**Which biaxial strain in the (001) plane gives Ga2BAs2P (Imm2) the wanted band gap**

For Ga2BAs2P (Imm2), we vary the biaxial strain in the (001) plane and calculate the band gap with r2SCAN in VASP until it meets 0.504 eV, within 0.005 eV. The available runs cover 0, +1, +2 and +3 % and no other settings.

Starting at 0 %, the calculation gives 0.600 eV.

Because the first run already sits at an extreme setting and its value is too high, the search can only move in one direction. The next run takes +2 % and yields 0.539 eV.

A linear estimate from the last two runs puts the target near +3.1 %. We run at +3 %, the closest available setting, and obtain 0.507 eV.

This lies within the tolerance of the target, so the search ends here.